## Matching a wanted density across crystals of four elements

Which of 11 crystals of four elements has a density of 6.42 g/cm³, within 0.10 g/cm³? We calculate the density for one candidate at a time, with PBE+D3(BJ) in Quantum ESPRESSO.

The mean atomic mass needs no new calculation. The table shows it for each candidate.

| candidate | mean atomic mass (u) |
|---|---|
| AlGaP2N4 (Pmm2) | 26.84 |
| In4TeSeS2 (R3m) | 91.25 |
| NaAgHgTe2 (P-4m2) | 117.33 |
| Ga4Tl4Se5S3 (P3m1) | 99.22 |
| SbAsTe2Se (R3m) | 106.17 |
| MgCdHgS3 (P3m1) | 72.25 |
| AlB3SbN3 (P3m1) | 27.90 |
| KNaZn2F6 (Fm-3m) | 30.68 |
| GaAgSeO (R3m) | 68.14 |
| BiSb5Te5Se (P3m1) | 127.90 |
| AuHg3SO (Pmm2) | 141.13 |

Earlier data on crystals of four elements show a trend. Those with a higher mean atomic mass mostly also have a higher density. We let this trend guide the search.

Candidate one is KNaZn2F6. The calculation gives 3.81 g/cm³. Too low. In4TeSeS2 has a higher mean atomic mass, 91.25 u. Its result is 5.24 g/cm³. The result lies below the target. The next candidate needs a higher mean atomic mass. We take NaAgHgTe2 (117.33 u) and get 6.53 g/cm³. A straight line through the two latest results points to a mean atomic mass near 115.11 u. The remaining candidate closest to this is SbAsTe2Se (106.17 u). The calculation yields 6.43 g/cm³. That matches the target of 6.42 g/cm³, and we stop here after four runs.